At what biaxial strain in the (100) plane does the volume per atom of ZrHf2TiN4 (P2/m) reach 10.84 Å³, to within 0.03 Å³? In this example we answer that question with PBEsol calculations in SIESTA 5.4.2. Each calculation has to use one of the settings listed here: -2, -1, 0, +1 and +2 %.

We begin at 0 %, which gives 11.10 Å³.

With the value currently too high, we can use the fact that stretching a crystal usually gives it more volume. This points us to -2 %, which gives 10.84 Å³. The result is close enough to the target value of 10.84 Å³, so no further runs are needed.